One candidate at a time, GFN1-xTB calculations in tblite give the shear modulus of 10 crystals of three elements until one reaches 106 GPa, within 4 GPa. For each candidate, earlier calculations have already given the mean nearest-neighbour distance:

```
candidate  structure  mean nearest-neighbour distance (Å)
Ga2InP3         Imm2                                 2.44
B4AsP3            Cm                                 1.99
Hf2Ti5N7        Immm                                 2.09
Ge5Sn2C         P3m1                                 2.38
Ti5C2N3         C2/m                                 2.08
In8As5P3        Amm2                                 2.60
Al5As3P2         R3m                                 2.39
Ga3InAs4        P3m1                                 2.49
Si5PbC6           Cm                                 1.94
Si5PbN8          I-4                                 1.79
```

Among crystals of three elements, those with a larger mean nearest-neighbour distance mostly have a lower shear modulus, according to earlier results. The choice follows that.

First up: Ga3InAs4. Result: 25 GPa. To bring the value up, the next candidate has a smaller mean nearest-neighbour distance: B4AsP3 (1.99 Å). It returns 135 GPa. Joining the last two results by a straight line points to a mean nearest-neighbour distance of roughly 2.12 Å. Hf2Ti5N7 lies nearest with 2.09 Å and yields 106 GPa. With this result, the crystal sought is identified.